# The volume per atom of HfWN (P31m) as a function of biaxial strain in the (11-20) plane

At which biaxial strain in the (11-20) plane does HfWN (P31m) have a volume per atom of 13.406 Å³, within 0.020 Å³? Calculations with LDA in VASP provide the answer. The calculations can only be run at the following settings: 0, +0.8, +1.6 and +2.4 %.

At 0 %, the starting point, the result is 13.025 Å³.

Our current result is too low. We know from physics that stretching a crystal usually gives it more volume. This points to +0.8 % as the next setting, and the calculation gives 13.155 Å³.

Drawing a straight line through the last two results, we expect the target near +2.34 %. We run the closest available setting, +2.4 %, and obtain 13.418 Å³.

This result is close enough to the target of 13.406 Å³, and the search stops after three runs.